### Finding a crystal with the right formation energy among crystals that contain barium

Among 9 crystals that contain barium, which one has a formation energy of -2.77 eV/atom, within 0.09 eV/atom? We calculate the formation energy one candidate at a time with PBEsol in GPAW.

From earlier calculations we already know the volume per atom of each candidate, which is listed here:

| candidate | volume per atom (Å³) |
|---|---|
| BaLi2Ga2 (I4/mmm) | 23.434 |
| BaSr2CdSiGe4 (Cm) | 25.316 |
| BaRh2AsP (I4mm) | 20.126 |
| Ba2SrIrO6 (Fm-3m) | 15.489 |
| BaSrTi2O6 (P4/mmm) | 12.243 |
| BaSrTiSnO6 (P4mm) | 12.963 |
| BaSrCeSnO6 (Pmmm) | 15.357 |
| Ba4Y2ScInSe10 (Cm) | 28.502 |
| BaCl2 (Pnma) | 28.381 |

So, going by earlier results for crystals that contain barium, a larger volume per atom mostly means a higher formation energy, and that is how the candidate is chosen. The first calculation is for BaRh2AsP, and the result is -0.91 eV/atom. The value lies above the target. A crystal with a smaller volume per atom should help, so BaSrTiSnO6 (12.963 Å³) is next, giving -2.75 eV/atom. That matches the target of -2.77 eV/atom, so this is the crystal the search was after.